We search 8 crystals that contain sodium for a maximum zone-centre phonon frequency without LO shift of 561.09 cm⁻¹, with a tolerance of 20.00 cm⁻¹. Candidates are calculated one by one using SevenNet-0 in SevenNet 0.13.0. Previous calculations provide the mean nearest-neighbour distance of each candidate. The table lists them.

| candidate | structure | mean nearest-neighbour distance (Å) |
|---|---|---|
| NaCoO2 | R-3m | 2.0490 |
| Na2TaNbO6 | R3 | 2.0298 |
| Na2CuAgO4 | Amm2 | 2.0097 |
| NaMg4Sc | F-43m | 3.1631 |
| Na3NbO8 | I-42m | 1.7788 |
| Na2TaNbSe6 | R3 | 2.5526 |
| Na2TaNbO6 | Amm2 | 1.9772 |
| NaLaRu2O6 | I-42m | 2.0895 |

The search is guided by earlier results for crystals that contain sodium: where the mean nearest-neighbour distance is larger, the maximum zone-centre phonon frequency without LO shift is mostly lower. The first candidate is NaMg4Sc. Its maximum zone-centre phonon frequency without LO shift comes out as 274.84 cm⁻¹. The result falls short of the target. We pick a crystal with a smaller mean nearest-neighbour distance, NaLaRu2O6 at 2.0895 Å, and obtain 552.35 cm⁻¹. The search ends with this crystal, which meets the target after two runs.